# Finding the thickness of a film with (11-20) faces at which Zn4SeS3 (P3m1) reaches a target ionisation energy

The task is to find the thickness of a film with (11-20) faces at which Zn4SeS3 (P3m1) has an ionisation energy of 6.18 eV, to within 0.01 eV. Calculations with PBE+D3, performed in CP2K, provide the answer. The crystal structures had been relaxed with LDA before these calculations. Calculations can be carried out only at the following settings: 3.8, 5.7, 7.6 and 9.5 Å.

The first run, at 5.7 Å, gives 6.09 eV.

This lies below the target. A second run at 3.8 Å is needed to establish the direction, and it gives 6.18 eV. Since this is within the tolerance, the search is complete.